**Finding the share of Cd replaced by Hg at which CdO (rock salt) reaches a target mean nearest-neighbour distance**

To find the share of Cd replaced by Hg that gives CdO (rock salt) a mean nearest-neighbour distance of 2.4070 Å (within 0.0030 Å), I ran a series of rMS-RPBEl calculations in VASP 6.6.1. Of all the settings one might want, only 0, 25, 50, 75 and 100 % can actually be computed.

The first run, at 100 %, gives 2.4582 Å.
At an end of the range, the first value was too high. There is nothing further out to try, so the search steps inward to 75 %, where the value is 2.4418 Å.
A linear estimate based on the last two runs suggests 22 %. The closest setting is 25 %, and the calculation there gives 2.4064 Å.
That falls within the tolerance around the target, which ends the search.